### BaTiO3 (R3m): solving for the biaxial strain in the (0001) plane that yields a given strain normal to the plane

We want to find the biaxial strain in the (0001) plane at which BaTiO3 (R3m) has a strain normal to the plane of 0.388 %, give or take 0.070 %. The runs use PBE in VASP 6.6.1. Calculations are possible at -3, -1.5, +1.5 and +3 %, and at no other settings.

Running at -3 % first, we obtain 0.931 %. Running -1.5 % next gives 0.410 %. This setting was chosen because the value was too high and a crystal that is stretched in a plane usually gets thinner across it. This meets the target within the tolerance. The search took two runs in total.